Which of the 8 crystals of space group R3 that contain sulfur reaches a Young's modulus of 14.68 GPa, within 2.00 GPa? To answer this, PET-OMAD-S calculations in UPET 0.3.1 are run for one candidate at a time.

The table below lists the formation energy for each candidate, taken from earlier calculations.

| candidate | formation energy (eV/atom) |
|---|---|
| AlGa2InS6 | −0.690 |
| Pd4Se5S3 | −0.289 |
| Sn3TeSe3S2 | −0.322 |
| Pd4SeS7 | −0.302 |
| Zr3TeSe3S2 | −1.349 |
| Mg2ZrTiS6 | −1.425 |
| Ag6BiPS6 | −0.121 |
| Ag6SbPS6 | −0.111 |

For crystals of space group R3 that contain sulfur, earlier results point to a link: a higher formation energy usually comes with a lower Young's modulus. The search uses this as a guide.

1. The search opens with AlGa2InS6, which gives 85.71 GPa.
2. The value lies above the target, so the search turns to a higher formation energy and takes Ag6SbPS6, at −0.111 eV/atom. This gives 15.52 GPa.

Its value matches the target of 14.68 GPa within the tolerance, so the search ends here.